**Finding the right strain along [100] under uniaxial stress for a chosen uniaxial stress in CaCoO2 (P4/mmm)**

The task is to find the strain along [100] under uniaxial stress at which CaCoO2 (P4/mmm) has a uniaxial stress of -1.14 GPa, within 0.10 GPa, using SevenNet-l3i5 calculations in SevenNet 0.13.0. The calculations can only be run at a fixed set of settings: -1.6, -0.8, +0.8 and +1.6 %.

To begin with, a calculation at +0.8 % yields 0.47 GPa. It is well established that more stretching needs more tensile stress. Given that the current value is too high, -1.6 % is the natural next choice, and it yields -1.10 GPa. This lands close enough to the target of -1.14 GPa, and the search stops there.